Goal for Na2LaYO4 (C2/m): find the strain along [100] under uniaxial stress at which its minimum direct gap reaches 4.12 eV, within 0.01 eV. We calculate this with PBEsol in SIESTA 5.4.2. The available settings are limited to -3, -2, -1 and 0 %, and the answer must be sought among these.

We started at 0 % and got 4.04 eV. First run was at the edge of the available settings, and the value fell short. That leaves only settings on one side to try. Running −1 % next: 4.08 eV. A straight line through the last two runs hits the target at about −2.0 %. The nearest available setting is −2 %, which gives 4.12 eV. This falls within the tolerance of the target, and the search ends after three runs.